Out of 14 crystals of two elements, which one has a volume per atom of 7.36 Å³ within 0.60 Å³? Candidates are calculated one at a time with CHGNet 0.3.0+D3(BJ) in the chgnet package to answer this.

The mean atomic mass is already known for every candidate and is listed below.

```
candidate     structure  mean atomic mass (u)
Al2S3              C2/m                    30
In2O3               R-3                    56
SnO2             P6_3mc                    50
AlSb        zinc blende                    74
SiO2               Pbcn                    20
BeCl2         CdI2 type                    27
InS                 R3m                    73
Gd2O3             P-3m1                    72
YF3           ReO3 type                    36
Ta2O5            I4/mmm                    63
MoS2                R3m                    53
Ga2Se3           P6_122                    75
Ba2Si      antifluorite                   101
WSe2           P6_3/mmc                   114
```

Earlier results for crystals of two elements show that those with a higher mean atomic mass mostly have a larger volume per atom, which helps guide the choice of the next candidate. Ga2Se3 was calculated first and gives a volume per atom of 24.10 Å³. Being too high, this calls for a candidate with a mean atomic mass that is lower. SiO2, at 20 u, gives 7.71 Å³. This is the one we were after, which ends the search after two runs.